The task is to find the biaxial strain in the (001) plane at which the mean nearest-neighbour distance of BeNi (CsCl type) reaches 2.2477 Å, within 0.0007 Å. We answer this with PBEsol calculations in GPAW 26.7.0. Runs can only be done at the following settings: -1.6, -0.8, 0, +0.8 and +1.6 %.

Our starting point is 0 %, with a result of 2.2434 Å. It helps to remember that stretching a crystal usually moves its atoms apart. Our value is too low, so +1.6 % is the next setting on the right side, and it gives 2.2541 Å. From the last two runs, a linear estimate puts the target at roughly +0.64 %. We run at +0.8 %, as close as we can get, and obtain 2.2472 Å. That is close enough to 2.2477 Å, and the search ends after three runs.